LiTaO3 (R3c): adjusting biaxial strain in the (0001) plane to reach a chosen band gap

We determine the biaxial strain in the (0001) plane for which the band gap of LiTaO3 (R3c) equals 3.587 eV within 0.006 eV, and we do so by running PBE calculations in VASP. The calculations are possible at 0, +1.2, +2.4 and +3.6 % and at no other setting.

The first run, at +1.2 %, gives 3.672 eV. The value lies above the target. Since a single run does not tell us the direction, we try 0 % next and obtain 3.710 eV. We fit a straight line to the last two runs and find the target at roughly +3.9 %. Running at +3.6 %, the nearest available setting, gives 3.589 eV. This lies within the tolerance of the target, so the search ends after three runs.